Candidates from crystals that contain tellurium with a target Young's modulus

One candidate at a time, the Young's modulus of 11 crystals that contain tellurium is calculated with Stillinger-Weber in LAMMPS 22 Jul 2025 until one comes to 64.1 GPa, within 2.0 GPa.

The table lists the mean nearest-neighbour distance of every candidate, taken from earlier calculations.

| candidate | mean nearest-neighbour distance (Å) |
|---|---|
| CdHg4Te4S (Cm) | 2.693 |
| Cd4HgTeSe4 (Cm) | 2.638 |
| Zn5Te2Se3 (R3m) | 2.495 |
| Zn3HgTe3Se (R3m) | 2.613 |
| Zn6TeSe2S3 (P3m1) | 2.408 |
| ZnHg3TeSe2S (Amm2) | 2.555 |
| Zn6Te2SeS3 (Pmm2) | 2.439 |
| Zn4Te3S (Cm) | 2.501 |
| Zn3Cd2Te3Se2 (R3m) | 2.573 |
| Zn7HgTe2Se6 (Amm2) | 2.495 |
| Cd12TeSeS10 (P1) | 2.537 |

Among crystals that contain tellurium, a larger mean nearest-neighbour distance mostly goes with a lower Young's modulus, according to earlier results. The search uses this.

The search starts with Zn6Te2SeS3, which gives 83.5 GPa.

The result exceeds the target. Next is a crystal with a larger mean nearest-neighbour distance, Cd12TeSeS10 (2.537 Å), which gives 93.5 GPa.

Cd12TeSeS10 does not follow the rule of thumb: its result moved away from the target. Other factors besides mean nearest-neighbour distance play a part. To bring the value down, CdHg4Te4S is taken next, with a larger mean nearest-neighbour distance of 2.693 Å. It gives 43.3 GPa.

The straight line through the last two results reaches the target at a mean nearest-neighbour distance of about 2.628 Å, and Cd4HgTeSe4 (2.638 Å) is closest among those left. It gives 65.5 GPa.

This is the crystal that was looked for, after four runs.